The aim was to find the strain along [001] under uniaxial stress at which AlP (zinc blende) attained a volume per atom of 21.067 Å³ within 0.009 Å³. Calculations were performed with PET-OMat-S in UPET 0.3.1. Only the settings 0, +0.8, +1.6 and +2.4 % were available for the calculations.

We started at 0 % and obtained 20.888 Å³.
The value obtained so far was too low. Since stretching a crystal usually gives it more volume, the search moved to +0.8 %, which gave 20.950 Å³.
A straight line through the last two runs reached the target at about +2.31 %. The nearest available setting, +2.4 %, gave 21.070 Å³.
This met the target of 21.067 Å³ within the tolerance, completing the search after three runs.

The runs were performed in the sequence given in the following table.

\begin{tabular}{lr}
\hline
strain (\%) & volume per atom (Å³) \\
\hline
0 & 20.888 \\
0.8 & 20.950 \\
2.4 & 21.070 \\
\hline
\end{tabular}